For BiI3 (P-3), we search for the biaxial strain in the (0001) plane that gives a band gap of 2.35 eV within 0.01 eV, using PBE+D3(BJ) in VASP. The data set contains runs at 0, +1.2, +2.4 and +3.6 % only.

A first run at 0 % returns 2.39 eV.

A value that is too high at the outermost setting leaves only one direction open. The search therefore tries +2.4 % next and obtains 2.35 eV.

With this result inside the tolerance, the search is complete.